The question here concerns Si2Ge2Sn (R3m): what pressure brings its volume per atom to 24.13 Å³, give or take 0.07 Å³? Calculations with PBE, carried out in the unnamed plane-wave code, provide the answer. The settings available for the runs are limited to 0, 1, 2 and 4 GPa.

Starting at 0 GPa, we obtain 24.74 Å³. The result up to this point is too high. It is known that pressure lowers the volume per atom, so the setting has to be shifted accordingly, and with 1 GPa the calculation gives 24.35 Å³. A linear estimate from the last two runs places the target at roughly 1.6 GPa, so the next run is at the nearest available setting, 2 GPa. It gives 23.99 Å³. No available setting reaches the target. The two neighbouring settings 1 GPa and 2 GPa bracket 24.13 Å³, yet both results miss it by more than the tolerance. Of these, 2 GPa comes closest with 23.99 Å³, and a linear interpolation places the target at about 1.6 GPa.